Finding a target density among crystals of space group P-6 that contain platinum

The runs below search 13 crystals of space group P-6 that contain platinum for one whose density is 17.950 g/cm³, allowing 0.200 g/cm³ either way. Each run covers one candidate and uses PBEsol in VASP 6.6.1. Below, the candidates are listed with their mean atomic mass, which did not need to be calculated for the search.

```
candidate    mean atomic mass (u)
MgCdPt4                     152.8
Ta2Pt6Si                    173.4
MgAuPt4                     166.9
ZnAuPt4                     173.8
Pt6SiGe2                    149.3
NaMgPt4                     137.9
Pt4SiGe                     146.8
GaPt6SiGe                   149.0
TaPt6SiGe                   161.3
Pd3Pt3Si2Ge                 114.8
Pd3Pt3SiGe2                 119.8
TiPt6Si2                    141.6
Pt6Si2Pb                    159.3
```

Earlier results for crystals of space group P-6 that contain platinum show that those with a higher mean atomic mass mostly have a higher density. This guides the choice of candidates.

The search starts with Pt6SiGe2, whose density turns out to be 16.574 g/cm³. To bring the result up, the search picks a crystal with a higher mean atomic mass: TaPt6SiGe (161.3 u). It gives 17.339 g/cm³. By a linear estimate from the last two results, the target corresponds to a mean atomic mass near 170.9 u. The closest remaining candidate is Ta2Pt6Si (173.4 u), which yields 18.729 g/cm³. Drawing a straight line through the last two points gives a mean atomic mass of roughly 166.6 u for the target, and the nearest remaining candidate, MgAuPt4 (166.9 u), yields 17.959 g/cm³. This crystal fits the search, and no further candidates are needed.